## Finding a crystal of the right effective hole mass among crystals of three elements

Using optB88-vdW in SIESTA, we calculate the effective hole mass of 10 crystals of three elements one at a time until one reaches 0.83 mₑ, within 0.03 mₑ. The crystal structures had been relaxed beforehand with a different method, PBE+D3(BJ). For reference, the table lists the minimum direct gap of each candidate, taken from earlier calculations.

| candidate | minimum direct gap (eV) |
|---|---|
| MoSeS (P-6m2) | 1.00 |
| Hf4Se5S3 (Cm) | 0.43 |
| Sn3Se4S2 (Cm) | 0.69 |
| AlB7N8 (P-6m2) | 2.72 |
| Hf2SeS3 (P3m1) | 1.36 |
| Ga2SeS (P-6m2) | 1.05 |
| MoSeS (Imm2) | 1.40 |
| W2TeSe3 (P3m1) | 1.15 |
| In3Se2S (Cm) | 0.44 |
| GaInSe2 (P6_3mc) | 0.37 |

Among crystals of three elements, a larger minimum direct gap has mostly gone together with a larger effective hole mass in earlier results. This trend, which we apply only within crystals of three elements, guides our choice.

For the first candidate, In3Se2S, the calculation gives 0.15 mₑ. As this falls short, the next choice is MoSeS (Imm2), whose minimum direct gap of 1.40 eV is larger, and its result is 0.82 mₑ. The search is thus finished after two runs, since this crystal is the one we set out to find.